Our aim was to tune the biaxial strain in its plane until the film height of ZrPI (single layer) came within 0.008 Å of 3.149 Å. All runs were done in CP2K 2026.2 with LDA. The runs were limited to 0, +1, +2 and +3 %, so no other settings were available to us.

At 0 %, the result is 3.247 Å. The value from the first run, at the extreme setting, was too high. With only one direction left to go, we moved on to +1 %. This run gave 3.208 Å. The last step went the right way but not far enough, so we went on to +2 %. It gives 3.170 Å. Drawing a straight line through the last two results puts the target near +2.6 %, so we ran the closest available setting, +3 %, and got 3.130 Å. We could not find a setting that hits 3.149 Å within the tolerance. It sits between the results of the neighbouring settings +2 % and +3 %. Of these, +3 % comes closest with 3.130 Å. Drawing a straight line between them suggests the target would be reached at about +2.5 %.